Which thickness of a film with (110) faces gives FeCo (CsCl type) a density of states near the Fermi level of 0.43 states/eV per atom, to within 0.01 states/eV per atom? r2SCAN runs in the unnamed plane-wave code settle this. Relaxation of the structures was done first, with PBEsol. Only the settings 4, 5.9, 7.9 and 9.9 Å are available for runs.

At 4 Å the first run gives 0.63 states/eV per atom. Since the first run sat at one end of the range and came out too high, only the settings on the opposite side are left. 5.9 Å is next and gives 0.57 states/eV per atom. The step helped but did not reach the target. A run further on, at 9.9 Å, yields 0.40 states/eV per atom. The target lies between the results at 5.9 Å and 9.9 Å, so the next run is at 7.9 Å. It gives 0.43 states/eV per atom. The result is close enough to 0.43 states/eV per atom, and the search is complete after four runs.